The question is which biaxial strain in the (100) plane gives SiGe (Pmma) a mean nearest-neighbour distance of 2.4111 Å, within 0.0020 Å. It is answered by calculations with PBEsol, carried out in VASP. Calculations are available only at the following settings: -1.2, 0, +1.2 and +2.4 %.

The first run, at 0 %, gives 2.3826 Å.
As the result to date is too low, and because stretching a crystal usually moves its atoms apart, the search moves to +1.2 %. This gives 2.3970 Å.
Drawing a straight line through the last two results gives about +2.4 % for the target. The run is made at +2.4 %, the nearest available setting, and yields 2.4122 Å.
That is within the tolerance: +2.4 % gives 2.4122 Å, and three runs were needed in all.